# Searching crystals that contain gallium for a target volume per atom

The aim was to find, among 12 crystals that contain gallium, a crystal with a volume per atom of 27.4 Å³ within 0.6 Å³. Calculations used RPBE in GPAW, one candidate after another.

The known mean atomic mass of every candidate is listed below.

\begin{tabular}{lr}
\hline
candidate & mean atomic mass (u) \\
\hline
Al3GaAs2P2 (Fmm2) & 45.3 \\
Ga2AsP (P-4m2) & 61.3 \\
LuYGaN3 (Imm2) & 62.6 \\
Ti4GaBiC2 (P-6m2) & 61.8 \\
GaInAs2 (P3m1) & 83.6 \\
AlGaCu2O4 (P-3m1) & 36.0 \\
Al5GaAs3P3 (Pmm2) & 43.5 \\
Al3GaSb2As2 (Fmm2) & 68.0 \\
AlGaBi2 (P-4m2) & 128.7 \\
AlGa2As2P (Imm2) & 57.9 \\
GaP (rock salt) & 50.3 \\
GaAs (rock salt) & 72.3 \\
\hline
\end{tabular}

Among crystals that contain gallium, a higher mean atomic mass mostly goes with a larger volume per atom, according to earlier results. This trend guided the search.

The first candidate is AlGa2As2P. Its volume per atom is 23.5 Å³. To raise the result, we chose GaAs, whose mean atomic mass is higher (72.3 u). This gives 20.2 Å³. The result for GaAs moved away from the target, against the rule of thumb. The mean atomic mass is not all that counts. To raise the result, we chose GaInAs2, whose mean atomic mass is higher (83.6 u). This gives 27.5 Å³. Its value matches 27.4 Å³ within the tolerance, so this crystal is the one we looked for.